For WMoTeSe3 (P3m1), we look for the biaxial strain in the (0001) plane that gives a density of 8.13 g/cm³ within 0.02 g/cm³, using rev-vdW-DF2 calculations in VASP. The setup permits runs at -0.8, 0, +0.8 and +1.6 %. No intermediate or further settings enter the calculation.

The first run, at 0 %, gives 8.23 g/cm³. The current value is too high. Since stretching a crystal usually lowers its density, the search moves to +0.8 %, which gives 8.13 g/cm³. This lies within the tolerance, and the search ends after two runs.